Aim: find the strain along [110] under uniaxial stress at which FeBiSO2 (P4mm) has a density of 6.377 g/cm³, within 0.006 g/cm³. Method: PET-OMat-S, run in UPET 0.3.1. Runs are possible only at 0, +1.5, +3 and +4.5 %.

A first run is made at 0 %. It gives 6.464 g/cm³. +1.5 % is tried next because the value so far is too high and stretching a crystal usually lowers its density. The result is 6.422 g/cm³. On a linear estimate the target lies at about +3.1 %. The nearest setting that can be used is +3 %. It gives 6.377 g/cm³. That meets the target of 6.377 g/cm³ within the tolerance, so no further runs are needed.